Target: a strain normal to the plane of 0.17 % for BN (zinc blende), within 0.03 %. Variable: biaxial strain in the (111) plane. Method: LDA in SIESTA 5.4.2. The settings at which a run can be performed are -2, -1, +1 and +2 %, and no intermediate values are available.

The search starts at +2 %, which gives -0.31 %.

The current value is too low. Since a crystal that is stretched in a plane usually gets thinner across it, the next run moves to +1 %, which gives -0.16 %.

Fitting a straight line to the last two results puts the target near -1.2 %. The run is made at -1 %, the nearest available setting, and gives 0.16 %.

With this result inside the tolerance of the target, the search is complete.